**On the strain along [010] under uniaxial stress required for a given volume per atom of AlGaInP3 (Cm)**

The aim was a volume per atom of 21.63 Å³ for AlGaInP3 (Cm), to within 0.03 Å³, by adjusting the strain along [010] under uniaxial stress. The calculations used r2SCAN in VASP. Calculations can only be run at the following settings: -4.5, -3, -1.5 and 0 %.

At 0 %, the calculation gives 21.99 Å³.

Because stretching a crystal usually gives it more volume, and the current value is too high, the appropriate next step is -3 %. The run there gives 21.64 Å³.

This meets the target within the tolerance. The search is complete after two runs.